# Screening of crystals that contain iron for a given net spin moment per atom

Target: net spin moment per atom of 0.472 μB (tolerance 0.060 μB). Candidates: 13 crystals that contain iron. Method: PBEsol, SIESTA, one candidate per run. The mean nearest-neighbour distance of each candidate is known from earlier calculations:

<table>
<tr><th>candidate</th><th>mean nearest-neighbour distance (Å)</th></tr>
<tr><td>GaFe2P (P2_1)</td><td>2.249</td></tr>
<tr><td>FeAs (Pnma)</td><td>2.323</td></tr>
<tr><td>Fe3Ni (C2/m)</td><td>2.449</td></tr>
<tr><td>BaFeO3 (cubic perovskite)</td><td>2.112</td></tr>
<tr><td>LaAl2FeO6 (Fm-3m)</td><td>2.007</td></tr>
<tr><td>Fe2NiCu2 (Immm)</td><td>2.459</td></tr>
<tr><td>FeCo2Pd (I4/mmm)</td><td>2.551</td></tr>
<tr><td>Li4Fe3NiO8 (R-3m)</td><td>1.964</td></tr>
<tr><td>GaFe3 (Cu3Au type)</td><td>2.551</td></tr>
<tr><td>FeCu (WC type)</td><td>2.474</td></tr>
<tr><td>FeNi3 (Pmmn)</td><td>2.454</td></tr>
<tr><td>Fe2Ni (antifluorite)</td><td>2.331</td></tr>
<tr><td>FeNi3 (Cu3Au type)</td><td>2.467</td></tr>
</table>

The choice of the next candidate follows a trend seen in earlier results for crystals that contain iron: a larger mean nearest-neighbour distance mostly comes with a larger net spin moment per atom. BaFeO3 is calculated first. Result: 0.702 μB. Above target. A candidate with a smaller mean nearest-neighbour distance is taken: LaAl2FeO6, mean nearest-neighbour distance = 2.007 Å, giving 0.490 μB. The result matches 0.472 μB, so this crystal is the one sought. The search ends after two runs.